I searched for the biaxial strain in the (001) plane at which the density of TiN (rock salt) comes to 5.614 g/cm³, with a tolerance of 0.010 g/cm³, running PBEsol in VASP 6.6.1. My runs are limited to -1, 0, +1 and +2 %, with nothing in between.

At 0 % the first calculation gives 5.522 g/cm³.
The result so far is too low, and stretching a crystal usually lowers its density. That points to -1 %, and the run there gave 5.611 g/cm³.
That is within the tolerance, so I stopped there.